At which share of Se replaced by Te does the mean nearest-neighbour distance of WMoSe4 (single layer) reach 2.632 Å, within 0.010 Å? We answer this with a series of Stillinger-Weber calculations in LAMMPS 22 Jul 2025. Because the runs could be performed only at 0, 25, 50, 75 and 100 %, the search for the wanted value is restricted to these settings.

We begin at 100 %, which yields 2.730 Å. With the first run at a limit of the range and its value too high, the search could move in one direction only. It turned next to 50 %, and the result was 2.594 Å.

Following a linear estimate of about 64 % from the last two runs, we take the closest available setting, 75 %, which gives 2.632 Å. The value is therefore acceptable, and the search concludes after three runs in total.